How the biaxial strain in the (001) plane is chosen to give MgSiN2 (I-42d) a wanted maximum zone-centre phonon frequency without LO shift

For MgSiN2 (I-42d), a maximum zone-centre phonon frequency without LO shift of 891.56 cm⁻¹ is wanted, with a tolerance of 0.70 cm⁻¹. The biaxial strain in the (001) plane is changed from run to run, and the maximum zone-centre phonon frequency without LO shift is calculated each time with r2SCAN in VASP. The choice of settings is limited, since a run can be set up only at -3.6, -2.4, -1.2 and 0 %.

A value of 887.26 cm⁻¹ is found in the first run, which is made at 0 %.

A value that is too low was found at the first setting, which lies at the edge of the available range. All remaining candidates are on one side of it. −2.4 % is therefore chosen, and the result is 896.54 cm⁻¹.

From the last two runs, a straight line gives about −1.1 % for the target. The closest available setting, −1.2 %, is chosen, and 891.73 cm⁻¹ is found.

The required accuracy has been reached, and the search is finished with three runs.